The ionisation energy of films with (100) faces that contain oxygen: a search for a given value

The question was which of 11 films with (100) faces that contain oxygen had an ionisation energy of 8.138 eV, within 0.100 eV. The ionisation energy was calculated for one candidate at a time with PBE in Quantum ESPRESSO.

The table below lists the mean nearest-neighbour distance of the candidates, as obtained in earlier calculations.

| candidate | crystal structure | film | mean nearest-neighbour distance (Å) |
|---|---|---|---|
| BaSrHf2O6(100) | I-42m | 5.9 Å | 2.116 |
| TiWO5(100) | Pmn2_1 | 7.6 Å | 1.778 |
| BaSn2PbO6(100) | I-42m | 8.8 Å | 2.154 |
| GeO2(100) | rutile | 6.7 Å | 1.864 |
| BaSrZr2O6(100) | I-42m | 11.8 Å | 2.155 |
| SiGeO4(100) | C2 | 4.2 Å | 1.661 |
| Zn2CdO3(100) | C2 | 10.2 Å | 1.992 |
| LiGeBO4(100) | I-4 | 9.1 Å | 1.578 |
| SnO2(100) | Pbcn | 7.2 Å | 2.032 |
| ZrHfO4(100) | I-4m2 | 8.0 Å | 2.005 |
| LaCuSeO(100) | P4/nmm | 4.1 Å | 2.354 |

Among films with (100) faces that contain oxygen, earlier results had shown that a larger mean nearest-neighbour distance was mostly accompanied by a lower ionisation energy. I used this to choose the next candidate.

The search began with Zn2CdO3(100), which gave 5.628 eV. The result was too low. A candidate with a smaller mean nearest-neighbour distance was therefore chosen, SiGeO4(100) at 1.661 Å, and it gave 8.157 eV. The search therefore ended with this crystal, which came within the tolerance of the target.